**Locating a prescribed minimum direct gap among crystals that contain selenium**

This section reports on a search among 13 crystals that contain selenium for one with a minimum direct gap of 1.4 eV, with a tolerance of 0.1 eV. Each candidate is calculated in turn with rev-vdW-DF2 in VASP. All calculations start from structures that had previously been relaxed with PBE. The search can draw on the mean atomic mass, which is known for each candidate and listed below.

```
candidate   structure  mean atomic mass (u)
Mg2GeSe3        P-3m1                 59.69
TaVSe5             Pm                 89.54
RbK3Te4Se         R3m                 88.01
SnPb6Se7       I4/mmm                136.76
Cs4SnPbSe6         Cm                110.95
CdPbSeS           R3m                107.66
RbK3SeO4          R3m                 38.41
Hg2Pb2SeS3        R3m                123.84
Hf3TiSe8         Pmm2                101.26
RbK3SeS4          R3m                 45.55
Pb2SeS           R-3m                131.36
Cd3SeS2          P3m1                 80.05
Zn2SeS            R3m                 60.45
```

Within crystals that contain selenium, earlier results suggest that the minimum direct gap is mostly smaller where the mean atomic mass is higher. The candidates are chosen with this in mind.

The search started from SnPb6Se7, for which the calculated minimum direct gap is 0.2 eV. Since the value falls short of the target, the next candidate was chosen with a lower mean atomic mass. This is RbK3SeS4, at 45.55 u, and the result was 1.4 eV. The result matches the target of 1.4 eV, so this is the crystal that was looked for.